Calculations with PBEsol in GPAW 26.7.0 are used to locate the biaxial strain in the (0001) plane at which the volume per atom of AlN (wurtzite) equals 10.72 Å³ to within 0.03 Å³. Runs are available only at -1.2, 0, +1.2 and +2.4 %.

The search starts at 0 %, where the value is 10.53 Å³. The last result is too low. Given that stretching a crystal usually gives it more volume, the search continues with +1.2 %. The result there is 10.71 Å³. The value falls inside the tolerance, and the search ends here.